Setting the share of Hg replaced by Mg to obtain a given transverse speed of sound for HgTe (zinc blende)

The aim is to find the share of Hg replaced by Mg that brings the transverse speed of sound of HgTe (zinc blende) to 1.754 km/s within 0.020 km/s. We calculate this with PBEsol in VASP 6.6.1. We compute this quantity only at 0, 25, 50, 75 and 100 %.

The first run, at 50 %, gives 1.462 km/s. The value falls short of the target. Since one run does not reveal the direction, we calculate a second point at 0 % and obtain 1.337 km/s. The value departs further from the target, so the next run lies on the opposite side, at 75 %. It yields 1.576 km/s. This moves toward the target without reaching it. A further step to 100 % gives 1.758 km/s. This run satisfies the tolerance and completes the search.

The runs appear below in the sequence in which we performed them.

| share replaced (%) | transverse speed of sound (km/s) |
|---|---|
| 50 | 1.462 |
| 0 | 1.337 |
| 75 | 1.576 |
| 100 | 1.758 |